Using VASP at the PBEsol level, we search for the biaxial strain in the (0001) plane at which the density of TaNi6W (P-6m2) equals 13.00 g/cm³ within 0.02 g/cm³. The set of settings at which runs were possible comprises -2.4, -1.6, -0.8 and 0 % and no others.

The first run, at 0 %, gives 12.72 g/cm³. The current value is too low. As stretching a crystal usually lowers its density, the appropriate next setting is -1.6 %, for which the calculation returned 12.99 g/cm³. This falls within the tolerance, and the search is accordingly concluded.